PBEsol calculations in VASP 6.6.1 locate the share of P replaced by Sb that gives GaIn4P5 (Imm2) a lattice parameter c of 6.0359 Å, within 0.0300 Å. The setup permits calculations at 0, 40, 60, 80 and 100 % and at no other settings.

The search begins at 100 %, which gives 6.4377 Å. The search opens at the extreme end of the range, and the result there is too high. That leaves settings on one side only. We run 60 % next and obtain 6.1642 Å. The linear estimate from the last two runs puts the target near 41 %. We run the closest setting, 40 %, and get 6.0373 Å. This lies within the tolerance around the target of 6.0359 Å, so the search stops after three runs.